The search seeks, among 9 crystals that contain lutetium, one with a net spin moment per atom of 0.95 μB to within 0.03 μB, calculating each candidate in turn with PBE in FLEUR. Structural relaxation preceded the calculations and was done with PBEsol.

The density of states near the Fermi level of each candidate, known from earlier calculations, is listed below.

| candidate | structure | DOS within 0.2 eV of the Fermi level (states/eV per atom) |
|---|---|---|
| LuCo2 | cubic Laves | 1.139 |
| LuMn2 | cubic Laves | 1.320 |
| CaLu2CrO6 | R-3 | 0.536 |
| DyLuFe4 | F-43m | 1.908 |
| LuCo3Ag2 | P6/mmm | 0.829 |
| EuLuCl6 | P-6 | 0.905 |
| LuFe2Pb2 | I4/mmm | 0.685 |
| LuMnRh2 | Heusler | 0.453 |
| LuFe2 | cubic Laves | 0.864 |

Candidates are selected according to a trend among crystals that contain lutetium: earlier results show that a higher density of states near the Fermi level mostly goes with a smaller net spin moment per atom.

The first candidate, EuLuCl6, gives a net spin moment per atom of 0.75 μB. Since the value is too low, LuFe2Pb2 follows, with its lower density of states near the Fermi level of 0.685 states/eV per atom. The result is 0.97 μB. This meets the target of 0.95 μB within the tolerance, so the crystal is the one looked for.